For LaGdSO2 (P3m1), we look for the strain along [11-20] under uniaxial stress at which the density comes to 6.39 g/cm³, allowing a deviation of 0.01 g/cm³. Each run uses PBE in VASP. Calculations are available only at the following settings: -3, -1.5, 0, +1.5 and +3 %.

The first run, at 0 %, gives 6.42 g/cm³.

So far the result is too high. We know that stretching a crystal usually lowers its density. Following that, the next run uses +1.5 % and yields 6.39 g/cm³. Since this result is within the tolerance of the target, no further run is needed.